## Locating a prescribed density among crystals that contain sulfur

The aim of this search is to find which of 10 crystals that contain sulfur has a density of 6.13 g/cm³, within 0.10 g/cm³. The density is calculated for one candidate at a time with PET-OMat-S in UPET. The table below gives the known mean atomic mass for every candidate.

| candidate | mean atomic mass (u) |
|---|---|
| CdHgSeS (Ima2) | 106.01 |
| CdCu2HgS4 (P3m1) | 71.04 |
| Cd4TeSeS2 (P3m1) | 90.04 |
| Ho2SO2 (P-3m1) | 78.78 |
| Pb2SeS (P3m1) | 131.36 |
| Zn2SeS (P6_3mc) | 60.45 |
| Zn3Cd3Te2Se2S2 (Pm) | 84.22 |
| KPS3 (C2/m) | 33.25 |
| Hf4Te3S5 (Cm) | 104.75 |
| Mg5TeSe3S (Imm2) | 51.81 |

For crystals that contain sulfur, a higher mean atomic mass has mostly been accompanied by a higher density in earlier results. This relation is used to direct the search.

The first candidate is Cd4TeSeS2, whose density comes out as 5.07 g/cm³.

As the value is too low, the search moved to a higher mean atomic mass, taking CdHgSeS (106.01 u). The outcome was 6.19 g/cm³.

As this agrees with the target of 6.13 g/cm³, the crystal in question is the one sought, found after two runs.